We search 15 crystals of space group Pmm2 for one with a band gap of 1.1 eV, within 0.1 eV. Each candidate is calculated in turn with PBE in CP2K 2026.2. All calculations start from structures relaxed with PBEsol.

For guidance, the table below gives the known mean atomic mass of each candidate.

```
candidate,mean atomic mass (u)
Sc2AlInN4,36.0
Ta2NbVO10,47.6
ZrHf3,156.7
Cu3Ag3Sn2,94.0
AlGa5As3P3,57.8
ZrHfNb2O8,48.6
CsLuHf2O6,76.1
GaIn3SbAs3,95.1
Sr2HfPbO6,65.7
KScTi2O6,27.6
HfTi2SiO8,35.9
Sr2ZrTiO6,41.0
ZrTiV2N4,37.1
Ni6CuAu5,116.7
BaSrTi2O6,41.7
```

In earlier results for crystals of space group Pmm2, a higher mean atomic mass usually came with a smaller band gap. The search makes use of this.

Our first choice is ZrHf3, with a result of 0.0 eV. Too low, so we pick a lower mean atomic mass. For Ni6CuAu5, with 116.7 u, we get 0.0 eV. Since the value is too low, we move to Cu3Ag3Sn2, which has a lower mean atomic mass (94.0 u). The result is 0.0 eV. This is too low, so we go to a crystal with a lower mean atomic mass: Sr2HfPbO6, whose mean atomic mass is 65.7 u. It gives 1.1 eV. This crystal meets the target of 1.1 eV, so the search stops after four runs.